The question for this entry: which of 11 crystals that contain niobium has a transverse speed of sound of 1.58 km/s, within 0.10 km/s? We calculate the transverse speed of sound with PET-OMat-S in UPET, one candidate at a time.

The table below lists the mean nearest-neighbour distance of each candidate, taken from earlier calculations.

```
candidate            mean nearest-neighbour distance (Å)
Nb2VCN2 (Amm2)                                     2.174
Ta2NbVSi2 (P3m1)                                   2.534
NbPt2Si3 (Pmc2_1)                                  2.473
Nb3Ge (Pm-3n)                                      2.662
NbInCS (R3m)                                       2.385
ScNbRu2Si2 (Pmn2_1)                                2.535
LuHfNbAl (Pmm2)                                    3.013
TiNb2N3 (P4/mmm)                                   2.168
TiNbMoC2 (R3m)                                     2.140
LaNbCoAu (Amm2)                                    2.662
ZrNbSiC (R3m)                                      2.366
```

Among crystals that contain niobium, a larger mean nearest-neighbour distance mostly goes with a lower transverse speed of sound, according to earlier results. This tells us where to look first. Our first calculation is for Nb3Ge: 2.73 km/s. The result is above the target. We move to a larger mean nearest-neighbour distance and pick LuHfNbAl (3.013 Å), which gives 1.56 km/s. That is close enough to 1.58 km/s, and this crystal is the one we were after.